Calculations with PBEsol in the unnamed code, made for one candidate at a time, are used to identify which of 15 crystals that contain indium has a formation energy of -0.24 eV/atom, within 0.06 eV/atom. The following table lists the volume per atom of each candidate, known from earlier calculations.

| candidate | structure | volume per atom (Å³) |
|---|---|---|
| Sc2InN3 | P4/mmm | 11.65 |
| YInPt2As | P4/nmm | 20.26 |
| BaIn2 | Imma | 31.15 |
| InNi4 | P-6m2 | 12.61 |
| AlGaIn2S4 | I-42m | 22.22 |
| Al2In3SbP4 | Cm | 24.90 |
| Sc4AlGa2InN8 | P2/m | 10.69 |
| YSc3Al4In4N12 | P3m1 | 10.96 |
| AlIn3PN3 | P3m1 | 16.22 |
| AlGa4InP6 | R3 | 20.97 |
| InP | zinc blende | 25.39 |
| GaInO3 | R-3c | 10.76 |
| Ga3InBSb5 | R3m | 27.47 |
| In3Pt2 | P-3m1 | 19.81 |
| La2Al3In | Pmm2 | 24.30 |

Among crystals that contain indium, a larger volume per atom has mostly gone with a higher formation energy in earlier results. The choice of candidate follows this.

Calculation begins with Ga3InBSb5, which gives 0.11 eV/atom. The value is above the target. Moving to a smaller volume per atom, the search turns to AlGaIn2S4 (22.22 Å³), which gives -0.67 eV/atom. A linear estimate puts the target at a volume per atom of about 25.11 Å³. Of the remaining crystals, Al2In3SbP4 is nearest, at 24.90 Å³, and it yields -0.26 eV/atom. This crystal is therefore the one sought, and the search ends.